Among 11 crystals of three elements, we search for a bulk modulus of 58.7 GPa, with a tolerance of 8.0 GPa. The bulk modulus is calculated for one candidate after another, with PBE in the unnamed code.

We already have the volume per atom for each candidate from earlier calculations. Here they are.

```
candidate                volume per atom (Å³)
Ge2SnN4 (Cc)                            12.86
YVO3 (cubic perovskite)                 11.17
Y2InTl5 (I4/mmm)                        26.98
Hf3GeO8 (P2/m)                          12.09
Si4GeC5 (P3m1)                          10.83
Hf3NbC4 (Pm-3m)                         12.21
WSiGe (I4mm)                            14.54
SnSiO4 (Cmmm)                           10.20
Sr4Hf3O10 (I4/mmm)                      14.82
Zr3Hf2N5 (R-3m)                         11.98
Y2ZnPt (P4/mmm)                         22.19
```

Among crystals of three elements, a larger volume per atom mostly goes with a lower bulk modulus. This is known from earlier results. It guided my choice.

For Hf3GeO8, the first candidate, we get 205.5 GPa. The value is too high, so the next crystal needs a larger volume per atom. We try Y2ZnPt (22.19 Å³) and get 78.6 GPa. This is too high. So we pick a crystal with a larger volume per atom: Y2InTl5, with 26.98 Å³. It gives 47.9 GPa. After three runs, the search did not find the wanted crystal. Its volume per atom should lie between 22.19 Å³ and 26.98 Å³, given the search rule and the results so far. We have no untried candidate with a volume per atom in that range. Of the crystals we tried, Y2InTl5 came closest, with 47.9 GPa.